## Matching a target surface energy within a set of films that contain zinc

Which of 10 films that contain zinc has a surface energy of 0.443 J/m², within 0.040 J/m²? We calculate the surface energy with r2SCAN in VASP, one candidate after another. Earlier calculations give the mean nearest-neighbour distance of each candidate, as the following table lists.

```
candidate        crystal structure    film  mean nearest-neighbour distance (Å)
ZnHg4Te5(11-20)                R3m   9.1 Å                               2.7256
ZnHgTeS(11-20)                P3m1   8.6 Å                               2.4165
MgZnSeS(11-20)                P3m1  10.0 Å                               2.3781
Zn4HgTe5(11-20)                R3m   8.7 Å                               2.6221
ZnO(10-10)                wurtzite   8.4 Å                               1.9046
ZnHgS2(11-20)                  R3m   4.0 Å                               2.3130
InGaZnO4(11-20)                R3m   6.6 Å                               1.9374
ZnSe(10-10)                 P6_3mc   3.4 Å                               2.3669
ZnPbSeS(10-10)              P6_3mc   3.4 Å                               2.4453
CdZnS2(11-20)                 P3m1   5.9 Å                               2.3346
```

Among films that contain zinc, a larger mean nearest-neighbour distance mostly goes with a lower surface energy, according to earlier results. The search uses this to pick the next candidate.

For the first candidate, ZnPbSeS(10-10), the calculation yields 0.289 J/m². The result is too low. A smaller mean nearest-neighbour distance points to CdZnS2(11-20), with 2.3346 Å, and the calculation gives 0.432 J/m². The result matches the target within the tolerance, which identifies this crystal as the one sought.